At which pressure does Li7AuO4 (R-3m) attain a lattice parameter c of 13.8484 Å, within 0.0700 Å? PBE calculations in VASP 6.6.1 address this. Within this study, simulations are restricted to 0, 4, 8 and 16 GPa.

Starting from 16 GPa, the result is 13.2606 Å.

Because pressure usually shortens the lattice parameters, a result that is too low points to 8 GPa as the next setting. This run gives 13.8371 Å. The result agrees with the target of 13.8484 Å within the tolerance, and the search is complete.